**Finding the pressure that gives AlRh (CsCl type) a target Fermi velocity**

At which pressure does the Fermi velocity of AlRh (CsCl type) reach 6.563 ×10⁵ m/s, within 0.030 ×10⁵ m/s? You answer this with rSCAN calculations in GPAW. Only the settings 0, 5, 10 and 15 GPa are available for runs.

The first run, at 10 GPa, gives 6.394 ×10⁵ m/s.

This lies too low. To learn which way the value moves, a second run at 15 GPa follows, giving 6.571 ×10⁵ m/s.

That meets the target within the tolerance. The search ends here, after two runs.

Between the runs, the value would hit exactly 6.563 ×10⁵ m/s near 14.77 GPa.